Here we have 11 crystals of four elements, and we look for one with a Debye temperature of 429.93 K, within 10.00 K. The Debye temperature is calculated for one candidate at a time with PET-OMat-S in UPET 0.3.1.

From earlier calculations we already know the mean nearest-neighbour distance of each candidate. Here they are:

| candidate | mean nearest-neighbour distance (Å) |
|---|---|
| MgZnCd2S4 (Cm) | 2.440 |
| Li2AlGaGe2 (Ima2) | 2.604 |
| ZrCo2WO8 (Amm2) | 1.846 |
| Fe3Co3Pb2C2 (P-4m2) | 2.110 |
| AlIn2Cu3O6 (C2/m) | 1.920 |
| HfCdSeO2 (P4/mmm) | 2.344 |
| Ti3V3C2N4 (C2/m) | 2.040 |
| Cs4CdPb3Br12 (Im-3m) | 3.160 |
| Mg2Hg2Te3S (Pmm2) | 2.679 |
| Ni2Pd2SiGe (P4mm) | 2.366 |
| CdSnPbSe3 (Cm) | 2.908 |

Here is a helpful pattern from earlier results: among crystals of four elements, the Debye temperature mostly falls as the mean nearest-neighbour distance rises. So we let the mean nearest-neighbour distance guide our choice.

Our first candidate, Ni2Pd2SiGe, gives 347.53 K. We are below the target, which points to a smaller mean nearest-neighbour distance. The next candidate is Fe3Co3Pb2C2, with a mean nearest-neighbour distance of 2.110 Å, and it gives 351.91 K. To bring the value up, we go to a crystal with a smaller mean nearest-neighbour distance: AlIn2Cu3O6, at 1.920 Å. This gives 432.57 K. This crystal matches the target of 429.93 K, so we are done after three runs.